**Finding the strain along [100] under uniaxial stress that gives NbWMo6 (Pmmm) a wanted mean nearest-neighbour distance**

For NbWMo6 (Pmmm), the mean nearest-neighbour distance is to be brought to 2.763 Å, within 0.001 Å, by choosing the strain along [100] under uniaxial stress. Calculations with PBE in VASP 6.6.1 at different settings settle the question. Calculations are available only at 0, +1.2, +2.4 and +3.6 %, so the answer has to be chosen from among these settings.

The first run, at 0 %, gives 2.746 Å.

The result up to now is too low. It is known that stretching a crystal usually moves its atoms apart, so the setting should be changed in that sense, and we therefore try +2.4 %, obtaining 2.758 Å.

A straight line through the last two runs reaches the target at about +3.4 %. The nearest available setting is +3.6 %, which gives 2.765 Å.

Although 2.763 Å falls between the results for the neighbouring settings +2.4 % and +3.6 %, neither of them comes within the tolerance, so the search ends without a match. Of the two, +3.6 % comes closest with 2.765 Å, and interpolating linearly between them puts the target near +3.3 %.